Using SevenNet with SevenNet-0, we searched for the share of As replaced by P that brought the volume per atom of CaAgAs (P-62m) to 21.53 Å³, within a tolerance of 0.10 Å³. Only the settings 0, 33.3, 66.7 and 100 % were available for the calculations.

At 100 %, the initial run resulted in 20.27 Å³. With the first result too low at an end of the available range, all remaining candidates lay on a single side. 66.7 % was tried next and gave 20.74 Å³. A linear estimate from the last two runs placed the target near 11 %. The run at 0 %, the closest available setting, yielded 21.95 Å³. A linear estimate based on the last two runs gave about 23 %, and the next calculation was made at the nearest setting, 33.3 %. It gave 21.29 Å³. No available setting met the target. The target of 21.53 Å³ lay between the results for 0 % and 33.3 %, which are neighbouring settings, but neither result fell within the tolerance. The closest was 33.3 %, with 21.29 Å³. Linear interpolation between the two results placed the target at about 21 %.